For W18O49 (P2/m), the task is to tune the biaxial strain in the (001) plane until the mean nearest-neighbour distance is 1.889 Å, within 0.001 Å. Each setting is calculated with r2SCAN in the unnamed code. The calculations can be done at -0.75, 0, +0.75 and +1.5 % and at no other settings.

The search begins at +0.75 %, with a result of 1.891 Å. Our current value was too high. Physics helps here: stretching a crystal usually moves its atoms apart. That fixes the side of the next setting, −0.75 %, and the run there gave 1.880 Å. Since the results at −0.75 % and +0.75 % bracket the target, we chose 0 %, which lies between them, and obtained 1.885 Å. No available setting meets the tolerance. The neighbours 0 % and +0.75 % bracket the target of 1.889 Å, yet both miss it. Of the two, +0.75 % comes closest with 1.891 Å, and interpolating linearly between them puts the target near +0.50 %.